This section describes a search among 10 crystals that contain hafnium for a transverse speed of sound of 3.173 km/s, allowing 0.070 km/s. Candidates are calculated one at a time with MACE-MPA-0 in MACE. For each candidate, the volume per atom is already known from earlier calculations, and we list it below.

| candidate | volume per atom (Å³) |
|---|---|
| Hf4Ti2SiGeO16 (Pmmm) | 11.200 |
| HfTi2RuO8 (C2/m) | 11.309 |
| Hf2Ge3SnO9 (P3m1) | 14.416 |
| ScHf2Nb (Pmm2) | 21.357 |
| ZrHf3N4 (Cmmm) | 11.796 |
| La4Zr2HfO12 (R-3) | 13.984 |
| Hf3Nb2MoN6 (P-3m1) | 11.311 |
| HfCu2Se3 (C2/m) | 21.552 |
| HfTa3Si4 (Pm) | 15.553 |
| Ba2HfNbO6 (R-3m) | 14.643 |

To guide the choice, we rely on earlier results for crystals that contain hafnium: in these, a larger volume per atom is mostly found together with a lower transverse speed of sound. We begin with HfTi2RuO8, whose transverse speed of sound comes out at 3.673 km/s. Too high. Following the rule of thumb, we move to a larger volume per atom and calculate La4Zr2HfO12 (13.984 Å³), which gives 3.137 km/s. Since the result falls within the tolerance, the search ends with this crystal.